We look for the biaxial strain in the (001) plane at which the band gap of SnSiO4 (Cmmm) equals 4.529 eV, allowing a tolerance of 0.030 eV. The answer comes from calculations with G0W0@PBE in VASP. All structures were first relaxed with PBEsol. Only then were the listed properties calculated, with a different method. The runs were limited to -3, -2, -1 and 0 %, and any answer has to be chosen from among these settings.

Run one is made at 0 %. It gives 4.138 eV. Run one used an extreme setting and fell short of the target. With only one direction left to try, -2 % came next and gave 4.543 eV. This meets the target within the tolerance, and the search stops after two runs. An interpolation between the runs puts the exact value of 4.529 eV at about -1.93 %.